The question here is which of 10 crystals that contain phosphorus has a band gap of 1.57 eV to within 0.06 eV. We calculate the band gap candidate by candidate with PBE+D3(BJ), using VASP. Structural relaxation was carried out separately, with r2SCAN, ahead of these calculations. We start from the mean atomic mass, known in advance for all candidates:

| candidate | structure | mean atomic mass (u) |
|---|---|---|
| Ga3AsP2 | P3m1 | 57.67 |
| CuPN2 | I-42d | 30.63 |
| AlIn2BP4 | Cm | 48.92 |
| AlP | zinc blende | 28.98 |
| In3AsP2 | P3m1 | 80.22 |
| In5Bi2AsP2 | Cm | 112.89 |
| In3SbAsP | Cm | 95.35 |
| Al5AsP4 | Imm2 | 33.37 |
| Al2AsP | P-4m2 | 39.96 |
| Al5SbAs3P | R3m | 51.24 |

Earlier work on crystals that contain phosphorus shows that their mean atomic mass and band gap mostly move in opposite directions: a higher mean atomic mass tends to mean a smaller band gap. This informs our choice.

Calculating Al5AsP4 first, we find a band gap of 1.43 eV.

This is too low, so we turn to a crystal with a lower mean atomic mass: AlP, whose mean atomic mass is 28.98 u. It gives 1.60 eV.

This is close enough to 1.57 eV to satisfy the tolerance, and we take this crystal as the result.